Target: a maximum zone-centre phonon frequency without LO shift of 282.8 cm⁻¹ within 20.0 cm⁻¹, among 10 crystals that contain copper. Each candidate is calculated in turn with PET-OMAD-S in UPET. Mean atomic mass, already known, for each candidate:

```
candidate    structure  mean atomic mass (u)
CuGe4Te2Se3        R3m                    85
CuAsN2           I-42d                    42
AlCuO2            R-3m                    31
SrCuGe3           I4mm                    74
TlCu2S2         I4/mmm                    79
MgZnCu2        Heusler                    54
GaCuSeS             Cc                    61
Cu2AuSn           Ama2                   111
Ti3Al6CuPt2       Imm2                    63
ZrCu2Sb2         P-3m1                    92
```

For crystals that contain copper, earlier results link a higher mean atomic mass mostly to a lower maximum zone-centre phonon frequency without LO shift. The choice of candidates follows this.

Cu2AuSn first. Its maximum zone-centre phonon frequency without LO shift comes out as 195.4 cm⁻¹. Since the result falls short, the next pick has a lower mean atomic mass: CuGe4Te2Se3 at 85 u, yielding 178.7 cm⁻¹. The result for CuGe4Te2Se3 runs against the rule of thumb, showing that more than mean atomic mass matters. The search continues. Since the target is undershot, the next candidate is SrCuGe3, whose mean atomic mass is lower at 74 u, and it returns 213.8 cm⁻¹. A straight line through the last two results puts the target at a mean atomic mass of about 52 u. Nearest among those left is MgZnCu2 (54 u), giving 289.2 cm⁻¹. Match found after four runs: this crystal meets 282.8 cm⁻¹ within tolerance.